PBEsol calculations in VASP 6.6.1 locate the biaxial strain in the (0001) plane that gives MgTi2NiO6 (R3) a mean nearest-neighbour distance of 1.8920 Å, within 0.0010 Å. The available runs cover -1, 0, +1 and +2 % and no settings in between.

We start at 0 % and obtain 1.9004 Å. The current result is too high, and stretching a crystal usually moves its atoms apart. The search therefore tries −1 % next and obtains 1.8921 Å. This is close enough to 1.8920 Å to meet the tolerance, so no further runs follow.